# Adjusting biaxial strain in the (001) plane to reach a chosen density in Ti3CN2 (C2/m)

Aim of this series: the biaxial strain in the (001) plane giving Ti3CN2 (C2/m) a density of 5.46 g/cm³ within 0.01 g/cm³, found from runs with GFN1-xTB in tblite 0.8.0. Only the settings -3, -2, -1 and 0 % were available for runs.

First run at 0 %: 5.39 g/cm³. The value so far was too low. Since stretching a crystal usually lowers its density, the next run used −2 %, on the side this pointed to, and gave 5.52 g/cm³.

Fitting a straight line to the last two runs gave about −1.1 %. The closest setting on hand, −1 %, was run next and gave 5.46 g/cm³. The search ended here, since the result was inside the tolerance. Total: three runs.

The table below records every run, in the order in which it was carried out.

```
strain (%)	density (g/cm³)
0	5.39
-2	5.52
-1	5.46
```